This search uses r2SCAN in VASP to calculate the minimum direct gap of 11 crystals of space group Cm, one at a time, until one comes to 4.36 eV within 0.09 eV. Structure relaxation was done separately, with PBE, ahead of the calculations reported here. The mean atomic mass of each candidate is already known and is listed below.

| candidate | mean atomic mass (u) |
|---|---|
| Ge2SnSe3 | 83.5 |
| Ge2SnTe3 | 107.8 |
| ScBN2 | 20.9 |
| Sc2InBN4 | 33.9 |
| AlB7N8 | 13.4 |
| Zn2Al3GaO8 | 29.2 |
| Ga6AsP5 | 54.0 |
| AlGa3Se6 | 71.0 |
| Si4Sn | 46.2 |
| Ge2SnS3 | 60.0 |
| AlGa2SbP2 | 58.4 |

Previous results for crystals of space group Cm point to a simple pattern. Where the mean atomic mass is higher, the minimum direct gap is mostly smaller, and the search follows that.

1. Candidate one is Ge2SnSe3, and it gives 0.25 eV.
2. Since the value falls short, we turn to AlB7N8, with a lower mean atomic mass of 13.4 u. The result is 4.40 eV.

That is a match, which ends the search after two runs.